Which of 10 aluminium-doped crystals that contain nitrogen has a change in volume per atom of -0.9 %, within 0.1 %? The change in volume per atom is calculated for one candidate at a time, with r2SCAN in VASP. Earlier calculations provide the distance to the site's neighbours. The table shows it for each candidate.

```
candidate,crystal structure,defect,mean distance to neighbours (Å)
SiGeN2O,Cm,"Al-doped, cell of 35 atoms",1.8089
Sc4InN5,I4/m,"Al-doped, cell of 40 atoms",2.1763
Zn4Si3GeN8,P-4,"Al-doped, cell of 32 atoms",1.9213
TiN,rock salt,"Al-doped, cell of 32 atoms",2.0446
Si2Ge3SnN8,Pm,"Al-doped, cell of 28 atoms",1.8221
Ga2InN3,P6_3mc,"Al-doped, cell of 36 atoms",1.9300
ScN,zinc blende,"Al-doped, cell of 32 atoms",1.9463
In6As5N,P31m,"Al-doped, cell of 36 atoms",1.8941
Y2ScInN4,R3m,"Al-doped, cell of 32 atoms",2.2269
Zr3Ge3N8,C2,"Al-doped, cell of 28 atoms",1.9520
```

Earlier results for aluminium-doped crystals that contain nitrogen show that a larger distance to the site's neighbours mostly goes with a smaller change in volume per atom. We use this to choose.

First candidate: Al-doped Zn4Si3GeN8. Result: 0.2 %.

That is too high. So a crystal with a larger distance to the site's neighbours is next: Al-doped TiN, with 2.0446 Å. It gives -0.7 %.

This is too high, so we need a larger distance to the site's neighbours. Al-doped Sc4InN5 has 2.1763 Å. Its result is -1.7 %.

Step back over the results. The rule and the values so far bound the distance to the site's neighbours from 2.0446 Å to 2.1763 Å. No untried candidate fits inside these bounds. Best value reached: -0.7 %, for Al-doped TiN. Runs made in total: three runs.